Which of 11 arsenic-doped crystals that contain germanium has a maximum gap near the Fermi level of 0.471 eV, within 0.030 eV? To answer this, the maximum gap near the Fermi level is calculated candidate by candidate at the PBE level using GPAW 26.7.0. The table below gives the change in volume per atom of each candidate, taken from previous calculations.

```
candidate   crystal structure                                                                defect  change in volume (%)
Si9Ge                     R3m                                            As-doped, cell of 30 atoms                   0.2
Si3Ge                    P3m1  As-doped, −1.5% biaxial strain in the (0001) plane, cell of 36 atoms                   0.1
Si7Ge                    Amm2                                            As-doped, cell of 32 atoms                  −0.3
Si2Ge                    C2/m                                            As-doped, cell of 24 atoms                  −0.2
NaGe3P3                Pmc2_1                                            As-doped, cell of 28 atoms                   0.8
Si4Ge                    R-3m                                            As-doped, cell of 30 atoms                  −0.2
GeC               zinc blende                                            As-doped, cell of 32 atoms                   4.4
Si2GeC                  I-42d                                            As-doped, cell of 32 atoms                  −0.4
Ge2SnTe2Se               P3m1                                            As-doped, cell of 24 atoms                  −2.5
SiGe              zinc blende                                            As-doped, cell of 32 atoms                   0.1
Si5Ge                    P2/m                                            As-doped, cell of 24 atoms                  −0.3
```

In the case of arsenic-doped crystals that contain germanium, earlier work shows that a larger change in volume per atom is largely associated with a larger maximum gap near the Fermi level, and the search is steered accordingly. We begin with As-doped NaGe3P3, for which the maximum gap near the Fermi level is 1.074 eV. As this exceeds the target, a crystal with a smaller change in volume per atom is chosen next: As-doped Ge2SnTe2Se, with −2.5 %, which gives 0.359 eV. As this falls short of the target, a crystal with a larger change in volume per atom is chosen next: As-doped Si2GeC, with −0.4 %, which gives 0.244 eV. The calculation for As-doped Si2GeC runs against the rule of thumb, moving away from the target, so the change in volume per atom cannot be the only guide. We continue with the remaining candidates. Since the result lies below the target, the next candidate should have a larger change in volume per atom. The choice is As-doped Si9Ge (0.2 %), giving 0.478 eV. This crystal thus satisfies the target, and the search ends after four runs in total.